Finding the biaxial strain in the (001) plane that gives CaCO3 (Pnma) the strain normal to the plane we want

Which biaxial strain in the (001) plane gives CaCO3 (Pnma) a strain normal to the plane of 1.4 %, to within 0.2 %? We find out by calculating with PBEsol in Quantum ESPRESSO 7.5. The settings we can actually compute are -1.6, -0.8, +0.8 and +1.6 %, and that is the full list.

Our first try is at -1.6 %, and it comes out at 2.5 %. Right now we are too high. Here the physics helps: a crystal that is stretched in a plane usually gets thinner across it. That points us to -0.8 %, which gives 1.3 %. That is within the tolerance, so we stop here after two runs. Reading between the runs, we'd reach exactly 1.4 % at about -0.867 %.